This part concerns Zr2Ti3N5 (R-3m). Using PBEsol calculations in VASP 6.6.1, I search for the biaxial strain in the (0001) plane at which its density is 6.49 g/cm³, give or take 0.02 g/cm³. I can only run calculations at the following settings: -3, -1.5, 0, +1.5 and +3 %.

At 0 % I get 6.38 g/cm³. The value so far was too low. Since stretching a crystal usually lowers its density, I moved to -3 %, on the side this points to, and obtained 6.61 g/cm³. On a linear estimate through the last two runs, the target lies at about -1.4 %. I used -1.5 %, the nearest available, and obtained 6.49 g/cm³. With that, the target of 6.49 g/cm³ is met within the tolerance, after three runs in total.